Out of 15 films with (11-20) faces that contain arsenic, which one has a work function of 4.61 eV, within 0.06 eV? We calculate work function one candidate at a time with PBEsol in VASP.

Here is the mean nearest-neighbour distance of each candidate, from earlier calculations:

\begin{tabular}{lrrr}
\hline
candidate & crystal structure & film & mean nearest-neighbour distance (Å) \\
\hline
B5SbAs4(11-20) & R3m & 5.2 Å & 2.06 \\
ZnGeAsP(11-20) & R3m & 5.9 Å & 2.32 \\
CoCuSbAs(11-20) & P3m1 & 5.7 Å & 2.37 \\
MoAs(11-20) & P6\_3/mmc & 8.3 Å & 2.42 \\
BaAgAs(11-20) & P6\_3/mmc & 6.8 Å & 2.79 \\
CoNiAs2(11-20) & – & 7 Å, Co at the surface & 2.29 \\
NbMoAs2(11-20) & P-6m2 & 7.9 Å & 2.51 \\
BaPdAs(11-20) & P-6m2 & 4.3 Å & 2.63 \\
MgSnAs2(11-20) & R3m & 6.4 Å & 2.56 \\
Al4In6As5P5(11-20) & – & 10 Å, Al at the surface & 2.58 \\
AuAsTe2(11-20) & P3m1 & 9.4 Å & 2.62 \\
Cu2AsBr(11-20) & P3m1 & 3.5 Å & 2.26 \\
In2AsP(11-20) & – & 10 Å, In at the surface & 2.69 \\
Fe2Ni2AsP(11-20) & R-3m & 7.4 Å & 2.22 \\
AsP(11-20) & R3m & 16.3 Å & 2.35 \\
\hline
\end{tabular}

In films with (11-20) faces that contain arsenic, the trend from earlier results is that the work function is mostly smaller where the mean nearest-neighbour distance is larger. We'll let that guide the choice. The first candidate is Fe2Ni2AsP(11-20), which gives 4.70 eV. Too high. Next is Cu2AsBr(11-20), whose mean nearest-neighbour distance is larger at 2.26 Å, and it gives 4.92 eV. So Cu2AsBr(11-20) took us further from the target, even though mean nearest-neighbour distance said otherwise. Mean nearest-neighbour distance is only a rough guide, and the search continues. Since the result is above the target, we pick CoCuSbAs(11-20) with its larger mean nearest-neighbour distance of 2.37 Å. That gives 4.65 eV. This one meets the target of 4.61 eV within the tolerance, which makes it the crystal we were after.